The search covers 13 crystals of three elements, looking for a net spin moment per atom of 0.46 μB with a tolerance of 0.03 μB. Each candidate is calculated separately with PBEsol in SIESTA.

Earlier calculations give the density of states near the Fermi level of each candidate, listed in the table below.

```
candidate,structure,DOS within 0.2 eV of the Fermi level (states/eV per atom)
TiCr3N4,Pm-3m,0.64
Mn3AlC,Pm-3m,0.74
CrPbO4,Cmmm,0.38
K2MoCl6,Fm-3m,0.54
MnFePt6,P4/mmm,0.80
VAlN2,P-4m2,0.58
NaMnP,P4/nmm,0.54
FeCuSe2,P3m1,1.01
MnNi2Sn,Heusler,0.63
NaNiTe2,C2/c,0.71
MnNi6Pt,P4/mmm,1.50
MnCoPt2,P3m1,1.07
VMnSb2,P-3m1,0.87
```

Among crystals of three elements, a higher density of states near the Fermi level mostly goes with a larger net spin moment per atom, according to earlier results. The search uses this trend to pick the next candidate.

For TiCr3N4, the first candidate, the result is 0.93 μB.

The next candidate, CrPbO4, has a lower density of states near the Fermi level of 0.38 states/eV per atom, chosen because the last result was too high. Its result is 0.33 μB.

A value that is too low calls for a higher density of states near the Fermi level, so K2MoCl6, whose density of states near the Fermi level is 0.54 states/eV per atom, is calculated next, giving 0.22 μB.

The result for K2MoCl6 moved away from the target, against the rule of thumb, so the density of states near the Fermi level is not all that matters. The search continues. A value that is too low calls for a higher density of states near the Fermi level, so MnNi2Sn, whose density of states near the Fermi level is 0.63 states/eV per atom, is calculated next, giving 1.00 μB.

From a linear estimate, the target should correspond to a density of states near the Fermi level of about 0.57 states/eV per atom. Next is VAlN2, whose density of states near the Fermi level of 0.58 states/eV per atom is nearest to that, giving 0.46 μB.

The target of 0.46 μB is met by VAlN2, at 0.46 μB, after five runs.